Search over biaxial strain in the (001) plane for a target density in Hf4TiN5 (I4/mmm)

Using CHGNet 0.3.0 in the chgnet package, the biaxial strain in the (001) plane is varied until the density of Hf4TiN5 (I4/mmm) lies within 0.008 g/cm³ of 12.149 g/cm³. Only the settings -0.5, 0, +0.5 and +1 % were available for the runs.

At 0 %, the first run yields 12.200 g/cm³.

So far the result is too high, and because stretching a crystal usually lowers its density, the search moves to +0.5 %. There the calculation gives 12.152 g/cm³.

That result lies close enough to 12.149 g/cm³, so no further run is needed.